Take CdIr4 (R-3m). Which biaxial strain in the (0001) plane gives it a mean nearest-neighbour distance of 2.768 Å, to within 0.001 Å? We'll find out by running vdW-DF in SIESTA 5.4.2. Runs are possible at -1.5, -0.75, 0, +0.75 and +1.5 %. That's the full list.

At 0 %, the result is 2.761 Å. That's our starting point.

The last value was too low. We know stretching a crystal usually moves its atoms apart. That tells us the side to search. +1.5 % is next, and it gives 2.768 Å.

That is close enough to 2.768 Å. The search is done after two runs.